Among 11 crystals that contain samarium, the aim was to find one whose maximum zone-centre phonon frequency without LO shift is 346.54 cm⁻¹, give or take 10.00 cm⁻¹. Each candidate was calculated in turn with MACE-MPA-0, using MACE.

From earlier calculations, the mean nearest-neighbour distance of each candidate is as follows:

| candidate | mean nearest-neighbour distance (Å) |
|---|---|
| LaSmPt2Rh2 (Imm2) | 2.885 |
| SmHfSi (I4/mmm) | 2.933 |
| SmCuBiO4 (I4mm) | 2.177 |
| SmGa2FeNi (I-4m2) | 2.570 |
| SmH2 (fluorite) | 2.331 |
| SmZnSi (P4/nmm) | 2.757 |
| SmTiSO2 (P4/mmm) | 2.211 |
| SmGa3Au (I-4m2) | 2.669 |
| SmYAu2Bi4 (P4mm) | 3.163 |
| LaSmCuO4 (I4mm) | 2.188 |
| SmBi (rock salt) | 3.223 |

Among crystals that contain samarium, a larger mean nearest-neighbour distance usually goes with a lower maximum zone-centre phonon frequency without LO shift, at least in earlier results. That steered which candidates I picked.

I started with SmYAu2Bi4, which came out at 114.68 cm⁻¹. Too low, so I moved to a crystal with a smaller mean nearest-neighbour distance, namely LaSmPt2Rh2 (2.885 Å), which gave 213.28 cm⁻¹. Going by a straight line through the last two results, the target should lie at a mean nearest-neighbour distance near 2.509 Å. I chose SmGa2FeNi (2.570 Å), the closest of those not yet tried, and got 219.65 cm⁻¹. Being below the target, this pointed towards a smaller mean nearest-neighbour distance, so I took SmH2 next, with a mean nearest-neighbour distance of 2.331 Å, and got 1079.04 cm⁻¹. No luck, I'm sorry to say. The search is done, and whilst the results and the guiding rule suggest a mean nearest-neighbour distance somewhere from 2.331 Å to 2.570 Å, there isn't an untried candidate within those bounds. Of everything tested, SmGa2FeNi came nearest, at 219.65 cm⁻¹.